Tuning the volume per atom of ZnGeP2 (I-42d) by strain along [110] under uniaxial stress

Goal: the strain along [110] under uniaxial stress at which the volume per atom of ZnGeP2 (I-42d) reaches 19.971 Å³, within 0.020 Å³. Calculations use PBEsol in GPAW. The available settings are 0, +1, +2 and +3 %. No others can be run.

Starting point: 0 %. Result: 19.777 Å³. The result is too low. From physics, stretching a crystal usually gives it more volume. That points to +2 % as the next setting. +2 % gives 19.980 Å³. This is within the tolerance. The search ends here. Interpolation between the runs puts exactly 19.971 Å³ at about +1.91 %.